This search looks among 9 crystals that contain tin for an elastic constant C11 of 151.93 GPa, within 8.00 GPa, calculating one candidate at a time with PW91 in VASP. The table below lists the mean nearest-neighbour distance of each candidate, taken from earlier calculations.

| candidate | structure | mean nearest-neighbour distance (Å) |
|---|---|---|
| SiSn5 | P-3m1 | 2.757 |
| SiSn2Pb | P-4m2 | 2.750 |
| TiNiSn | half-Heusler | 2.578 |
| SrCaSn2O6 | Fm-3m | 2.213 |
| SnPbTe2 | P4/mmm | 3.245 |
| GeSn | zinc blende | 2.695 |
| Si6GeSn | R3m | 2.424 |
| Si7Ge8Sn | P-4m2 | 2.452 |
| SrSn2PbO6 | Fm-3m | 2.227 |

Earlier results for crystals that contain tin show that those with a larger mean nearest-neighbour distance mostly have a lower elastic constant C11, and this guides the choice. First, SnPbTe2 is calculated, giving 74.34 GPa. Too low. Next comes SiSn5, whose mean nearest-neighbour distance is smaller at 2.757 Å, and it gives 70.73 GPa. With SiSn5, the result moved away from the target, against expectation from mean nearest-neighbour distance. Other factors play a part, and the search goes on. Si7Ge8Sn follows, as its mean nearest-neighbour distance of 2.452 Å is smaller and the last result was too low. The result is 145.97 GPa. This matches the target of 151.93 GPa within the tolerance, and after three runs the crystal sought has been found.